To find the biaxial strain in the (100) plane at which the density of Zn3P2 (P4_2/nmc) is 4.914 g/cm³, within 0.010 g/cm³, I ran a series of calculations with PBEsol in VASP. The settings open to us are -2, -1, 0, +1 and +2 %, and no other values can be run.

My starting point was +2 %, and the result there was 4.659 g/cm³. Since the value was too low and stretching a crystal usually lowers its density, the sensible next step was 0 %. It gave 4.786 g/cm³.

The last two runs, joined by a straight line, point to about −2.0 %. I ran the nearest setting available, −2 %, which came out at 4.914 g/cm³. Since this lies within the tolerance, the search was complete after three runs.